Tuning the mean nearest-neighbour distance of AlRu (CsCl type) through the strain along [001] under uniaxial stress

The question was which strain along [001] under uniaxial stress brings the mean nearest-neighbour distance of AlRu (CsCl type) to 2.5832 Å, give or take 0.0005 Å. I answered it with rev-vdW-DF2 runs in VASP 6.6.1. The calculations can only be done at -3.6, -2.4, -1.2 and 0 %, so those are the values to pick from.

I began with a run at 0 %. It came out at 2.5900 Å.

So far the value is too high. Since stretching a crystal usually moves its atoms apart, the next setting should be -1.2 %. It gives 2.5863 Å.

From the last two runs, a linear estimate gives roughly -2.2 %. So I ran -2.4 %, the nearest setting. That gave 2.5829 Å.

This lies within the tolerance of the target. The search took three runs.